### Screening crystals of space group R3m for a target minimum direct gap

Among 13 crystals of space group R3m, I'm looking for one whose minimum direct gap comes to 0.799 eV, within 0.050 eV. Method: LDA in VASP, one candidate per run. All structures come from an earlier relaxation with PBEsol.

The candidates, with their mean atomic mass, which is known already:

| candidate | mean atomic mass (u) |
|---|---|
| LiCd5O3F5 | 51 |
| GaAlAs2 | 62 |
| Si7Ge | 34 |
| VAlC2 | 25 |
| GeSnTeS | 88 |
| Cd4Te3Se | 114 |
| ZnCdTe2 | 108 |
| Al2Ga3As5 | 64 |
| ScZnInO4 | 41 |
| Al2Ga3Sb5 | 87 |
| HfSi4C5 | 35 |
| ScAgSe2 | 78 |
| AlGa2In2P5 | 55 |

Among crystals of space group R3m, a higher mean atomic mass has mostly gone with a smaller minimum direct gap in earlier results, so the search uses that as a guide.

Candidate 1 is GeSnTeS, with a minimum direct gap of 0.196 eV. Too low. Going to a lower mean atomic mass, I picked AlGa2In2P5 (55 u), which gives 0.786 eV. That matches the target of 0.799 eV, and the search is done after two runs.